This section searches for the biaxial strain in the (0001) plane that brings the maximum zone-centre phonon frequency without LO shift of Cd2SeS (P3m1) to 268.49 cm⁻¹, within 1.00 cm⁻¹. All runs use PBEsol in VASP. The calculations are possible at -4.5, -3, -1.5 and 0 % and at no other setting.

The first run, at 0 %, gives 263.16 cm⁻¹.
I start at one end of the range, and the result falls short. This leaves settings on one side only. With −3 %, the value becomes 275.81 cm⁻¹.
The last two runs suggest, by a straight line, that the target lies at about −1.3 %. We therefore run at −1.5 %, the closest available choice, and get 269.11 cm⁻¹.
Since the value is within the tolerance, the search ends.

The following table summarises each run of this search in the order it takes place.

| strain (%) | max. phonon at Γ, no LO shift (cm⁻¹) |
|---|---|
| 0 | 263.16 |
| −3 | 275.81 |
| −1.5 | 269.11 |